The task is to find the strain along [001] under uniaxial stress at which TlBr (rock salt) has a minimum direct gap of 1.88 eV, to within 0.01 eV. Calculations with PBEsol, performed in VASP 6.6.1, provide the answer. Runs are available at -1.2, 0, +1.2 and +2.4 % and at no other settings.

We begin at 0 % and obtain 1.84 eV.
The result falls short of the target. With only one run, the direction is not yet known, so +2.4 % is tried next, giving 1.90 eV.
A straight line through the last two runs reaches the target at about +1.6 %. The nearest available setting is +1.2 %, which gives 1.87 eV.
With this value the target of 1.88 eV is met within the tolerance, and the search is finished.

The following table records each of the preceding runs, arranged in the order in which they were made.

| strain (%) | minimum direct gap (eV) |
|---|---|
| 0 | 1.84 |
| 2.4 | 1.90 |
| 1.2 | 1.87 |